Selection among crystals that contain silicon by minimum direct gap

A crystal with a minimum direct gap of 0.60 eV within 0.10 eV is sought among 8 crystals that contain silicon. The calculations, performed one candidate at a time, employ LDA in Quantum ESPRESSO. All calculations were performed on structures previously relaxed at the PBEsol level. For every candidate, the mean atomic mass is available beforehand and is summarized in the table.

| candidate | mean atomic mass (u) |
|---|---|
| Si5Ge (Imm2) | 35.51 |
| SiC (wurtzite) | 20.05 |
| Zr2SiGeO8 (Cmm2) | 34.26 |
| HfSi2O6 (C222) | 36.74 |
| SiGe (R-3m) | 50.36 |
| SiGeN2O (Cm) | 28.95 |
| Sr2Si (Pnma) | 67.78 |
| TiSiO4 (Pmmm) | 23.32 |

As earlier results for crystals that contain silicon show, candidates whose mean atomic mass is higher usually have a minimum direct gap that is smaller. The search is steered by this trend. Calculation of the minimum direct gap of Sr2Si, the first candidate, gives 0.22 eV. The value lies below the target. The next candidate, SiGe (R-3m), has a lower mean atomic mass of 50.36 u and gives 0.35 eV. This result is too low, so a crystal with a lower mean atomic mass is chosen next: HfSi2O6, with a mean atomic mass of 36.74 u. It gives 5.03 eV. Based on the results obtained so far and the rule guiding the search, the desired crystal would be expected to have a mean atomic mass between 36.74 u and 50.36 u. None of the remaining candidates falls within this interval, so the search concludes without a match after three runs. The closest result was that of SiGe (R-3m), at 0.35 eV.